Calculations at the PBE level with CP2K were used to find the share of Ga replaced by Al for which the density of Ga3In4As7 (C2) equals 4.677 g/cm³ to within 0.030 g/cm³. No runs are possible at settings other than 0, 33.3, 66.7 and 100 %.

The search was started at 0 %, where 5.200 g/cm³ was found.

The first run sat at the edge of the available settings and exceeded the target. The search therefore moved inward to 33.3 %, where the result was 5.028 g/cm³.

The result moved toward the target without reaching it. A run at 66.7 %, further in the same direction, gave 4.864 g/cm³.

The last step went in the right direction but not far enough, so 100 % was tried next. It gave 4.691 g/cm³.

Agreement within the tolerance was thereby reached after four runs, and the search was ended.

For reference, the runs discussed above are tabulated below in the order in which they were made.

| share replaced (%) | density (g/cm³) |
|---|---|
| 0 | 5.200 |
| 33.3 | 5.028 |
| 66.7 | 4.864 |
| 100 | 4.691 |